Matching a wanted band gap within a set of crystals of space group R-3m that contain sulfur

The task is to find a crystal with a band gap of 0.34 eV, within 0.02 eV. There are 9 crystals of space group R-3m that contain sulfur to choose from. We calculate them one by one with LDA in GPAW. Before these calculations, all structures had been relaxed with HSE06+D3. We start from the mean atomic mass, which is known for all candidates:

| candidate | mean atomic mass (u) |
|---|---|
| GaS | 50.9 |
| HfS2 | 80.9 |
| ZrS2 | 51.8 |
| Bi2Se2S | 121.6 |
| InS | 73.4 |
| ZrHf3S8 | 73.6 |
| SnS2 | 60.9 |
| Zr3HfS8 | 59.1 |
| PdPt3S8 | 79.0 |

Among crystals of space group R-3m that contain sulfur, a higher mean atomic mass mostly goes with a smaller band gap. Earlier results show this. It guides our choice.

The search begins with HfS2, which gives 0.84 eV.

This lies above the target. So we move to a higher mean atomic mass. Bi2Se2S has 121.6 u and gives 0.33 eV.

The result for Bi2Se2S, 0.33 eV, lies within the tolerance. We stop after two runs.